The aim was a volume per atom of 20.879 Å³ for LaTeO (Cmce), to within 0.100 Å³, by adjusting the share of La replaced by Y. The calculations used PBEsol in VASP 6.6.1. No settings other than 0, 25, 50, 75 and 100 % can be used for the runs.

At 0 %, the calculation gives 22.886 Å³. Since the starting point was an extreme setting and the result was too high, the search can only move in one direction. The next candidate is 50 %, and it yields 21.508 Å³. A straight line through the last two runs reaches the target at about 73 %. The nearest available setting is 75 %, which gave 20.859 Å³. The result is within the tolerance, which ends the search after three runs.